Calculations with LDA+SOC, run in GPAW 26.7.0, were set up to find the number of layers at which the electron affinity of GeS (Pnma) reached 3.77 eV, give or take 0.01 eV. Before these calculations, the crystal structures had been relaxed with rev-vdW-DF2. Only a fixed set of settings was available for the simulations: 1, 2, 3 and 4 layers.

The search began at 1 layer, which gave 3.70 eV.

An extreme setting opened the search and produced a value below the target. The next step therefore went the only way left, to 2 layers, where the result was 3.77 eV.

This result fell within the tolerance, so no further runs were needed. In all, the search took two runs.